Among 9 elemental crystals, we look for one with a Debye temperature of 293.3 K, to within 10.0 K. Candidates are calculated one after another with PET-OMat-S in UPET 0.3.1.

The volume per atom of every candidate is already known from earlier calculations. The table lists these values.

```
candidate  structure  volume per atom (Å³)
Pd               fcc                  15.3
Y           P6_3/mmc                  32.3
Si              Cmcm                  22.0
Re               fcc                  15.1
Ge              Ia-3                  21.8
Y                hcp                  32.9
Be               hcp                   7.8
Si               R-3                  18.2
Zr            P6/mmm                  23.2
```

For elemental crystals, earlier results link volume per atom and Debye temperature: where the volume per atom is larger, the Debye temperature is mostly lower. This trend guides the choice.

The first candidate is Be, with a Debye temperature of 1337.5 K. The value exceeds the target. A crystal with a larger volume per atom is next, Y (P6_3/mmc) with 32.3 Å³, and it gives 217.9 K. Too low, so we move to a smaller volume per atom. For Zr, with 23.2 Å³, the result is 299.4 K. Its value matches the target of 293.3 K within the tolerance, so this is the crystal we were looking for.